The question addressed was at what pressure the lattice parameter c of NbAl2 (I4/mmm) would be 9.921 Å, with a tolerance of 0.010 Å. It was answered by a series of PBEsol calculations in the unnamed plane-wave code. The calculations were restricted to 0, 3, 6 and 9 GPa, and no other settings were available.

The search began at 0 GPa, where the result was 10.127 Å. The current value was too high, and because pressure usually shortens the lattice parameters, the search turned to the side this implied. At 3 GPa the result was 10.052 Å. Drawing a straight line through the two most recent results gave an estimate of about 8.2 GPa. At 9 GPa, the nearest setting available, the value was 9.925 Å. This value satisfied the tolerance set for the target, and the search finished after three runs in total.